The task is to find the biaxial strain in the (001) plane that brings the volume per atom of BaAl4 (I4/mmm) to 24.20 Å³, within 0.07 Å³. Each run uses r2SCAN in VASP. Only the settings 0, +1.5, +3 and +4.5 % are available for this search.

At +3 %, the first calculation gives 24.62 Å³. The value so far is too high. Since stretching a crystal usually gives it more volume, the search moves to 0 %, which gives 23.67 Å³. A straight line through the two latest results meets the target near +1.7 %. The closest available setting is +1.5 %, which gives 24.18 Å³. The run at +1.5 % meets the target of 24.20 Å³ with 24.18 Å³, after three runs in all.